### Adjusting biaxial strain in the (0001) plane to reach a chosen volume per atom in GaIn3AsP3 (R3m)

The question is at which biaxial strain in the (0001) plane the volume per atom of GaIn3AsP3 (R3m) comes to 24.90 Å³, within 0.07 Å³. The runs use MACE-MPA-0+D3(BJ) in MACE. Calculations can be done at -2, -1, 0, +1 and +2 % and at no other setting.

Start at 0 %. The run gives 25.18 Å³.

The value so far is too high. Since stretching a crystal usually gives it more volume, the next setting is −1 %. It gives 24.85 Å³.

This matches 24.90 Å³ within the tolerance. The search stops after two runs.

An interpolation between runs gives about −0.85 % for exactly 24.90 Å³.